The task is to find the strain along [110] under uniaxial stress at which the transverse strain of TiN (rock salt) reaches -0.123 %, within 0.020 %. This is determined by calculations with MEAM in LAMMPS 22 Jul 2025. Runs are limited to -1, -0.5, +0.5 and +1 %.

At -1 %, the calculated value is 0.249 %.

So far the value is too high. It is known that a crystal that is stretched in one direction usually shrinks across it. The next setting is therefore -0.5 %, which gives 0.123 %.

The linear estimate is +0.48 %. The next run is therefore at +0.5 %, and it gives -0.121 %.

This meets the target of -0.123 % within the tolerance, and the search stops here.